In this example we had 14 crystals of space group Cm that contain tellurium and wanted to find one with a formation energy of -0.1610 eV/atom, within 0.0300 eV/atom. We calculated the formation energy with MACE-MPA-0 in MACE 0.3.16, one candidate at a time. The table below lists the mean atomic mass of each candidate, which was already known before the search.

| candidate | mean atomic mass (u) |
|---|---|
| Bi2Sb2Te5Se | 137.8 |
| Mg2GeTe2O2 | 58.3 |
| Zn2CdTe2Se | 96.2 |
| MnHg5Te4Se2 | 143.9 |
| Mg3ZnTe4 | 81.1 |
| Ge2Sb2Te4Se | 108.7 |
| Al3GaGeSb2Te | 74.3 |
| GaBi2SbTe6 | 137.5 |
| MgZn5Te6 | 93.1 |
| Ge2SnTe3 | 107.8 |
| Zn4Cd2TeSe2S3 | 72.3 |
| MnCd5Te4Se2 | 107.1 |
| Mg4ZnHg3Te6Se2 | 105.5 |
| MnZn5Te4Se2 | 87.5 |

From earlier results we knew that, for crystals of space group Cm that contain tellurium, the formation energy mostly rose with the mean atomic mass. So when we needed a higher formation energy, we looked at candidates with a higher mean atomic mass.

The first candidate was Zn2CdTe2Se, and its formation energy came out as -0.5391 eV/atom. We were below the target. Following the rule of thumb, we tried GaBi2SbTe6, whose mean atomic mass of 137.5 u is higher. The result was -0.0454 eV/atom. Since the value was too high, the next candidate needed a lower mean atomic mass. We took Ge2Sb2Te4Se (108.7 u), which gave -0.1143 eV/atom. The result was above the target. We therefore picked Mg4ZnHg3Te6Se2, with a lower mean atomic mass of 105.5 u, and got -0.6117 eV/atom. Too low. We moved to a crystal with a higher mean atomic mass and chose Ge2SnTe3, at 107.8 u. Its result was -0.1694 eV/atom. That was close enough, and we had found the crystal we were after.